This entry follows a search through 10 crystals that contain tin for a volume per atom of 9.25 Å³, within 0.20 Å³. Each candidate is calculated in turn with rigid-ion Morse, using LAMMPS. The mean atomic mass is already known for every candidate and is listed below.

| candidate | structure | mean atomic mass (u) |
|---|---|---|
| Ge3SnO8 | P3m1 | 39 |
| SnO2 | Pbcn | 50 |
| Ba2GeSnO6 | P4/mmm | 56 |
| TiSnO4 | Pnc2 | 38 |
| SrSnO3 | P4/mbm | 51 |
| Ge3SnO8 | P2/m | 39 |
| TiSiSn2O8 | Pm | 37 |
| Si3SnO8 | Imm2 | 28 |
| ZnSnO3 | Cm | 46 |
| Ba4ZrSn3O12 | Im-3m | 59 |

Since earlier results for crystals that contain tin show a higher mean atomic mass mostly going with a larger volume per atom, the search follows that pattern when choosing candidates. The search begins with Ba4ZrSn3O12, at 14.22 Å³. Since that is too high, we pick ZnSnO3, whose mean atomic mass is lower at 46 u. Its result is 11.90 Å³. The last two results, joined by a straight line, point to a mean atomic mass near 31 u. Of the remaining crystals, Si3SnO8 fits best (28 u). Its result is 9.26 Å³. That matches the target of 9.25 Å³, so the search ends here.